# Solution: choosing among crystals of three elements by effective hole mass

The task is to find, among 14 crystals of three elements, a crystal whose effective hole mass is 1.300 mₑ to within 0.070 mₑ. The effective hole mass is computed with r2SCAN in VASP, one crystal after another. The structures used here were not relaxed with the same method: they had been relaxed with PBE beforehand.

Before starting, it helps to collect what earlier calculations tell us about the band gap of each candidate:

| candidate | structure | band gap (eV) |
|---|---|---|
| Zn3CdO4 | Amm2 | 0.63 |
| K5Br4Cl | I4/mmm | 5.00 |
| TiBi2S6 | Fdd2 | 1.36 |
| BiSbTe3 | C2 | 0.52 |
| LaScO3 | P3m1 | 3.91 |
| Al3GaO6 | R3 | 5.31 |
| Si2Ge3Sn | I-4m2 | 0.41 |
| Li3SbO4 | Pmn2_1 | 3.28 |
| In2BrCl | P4/mmm | 1.45 |
| Sr3CaSe4 | Cmmm | 2.63 |
| K2NaCl3 | I4/mmm | 5.57 |
| KScBr4 | Cmmm | 2.81 |
| Na6BrCl5 | Cmmm | 5.59 |
| GaAlN2 | P-4m2 | 3.15 |

Among crystals of three elements, a larger band gap has so far mostly gone with a larger effective hole mass. This guides the choice of the next candidate. We start with GaAlN2 and obtain 0.547 mₑ. As the value falls short of the target, the next candidate is chosen with a larger band gap. This is K5Br4Cl (5.00 eV), which yields 1.797 mₑ. Drawing a straight line through the last two results, we expect the target at a band gap of roughly 4.26 eV. We take LaScO3 (3.91 eV) and obtain 1.918 mₑ. Here the trend breaks down: LaScO3 ends up further from the target. We keep in mind that the band gap is only a rough guide and continue. Since the value is too high, the next candidate should have a smaller band gap. For Li3SbO4 (3.28 eV), the result is 1.273 mₑ. The search ends here, since this is the crystal we wanted.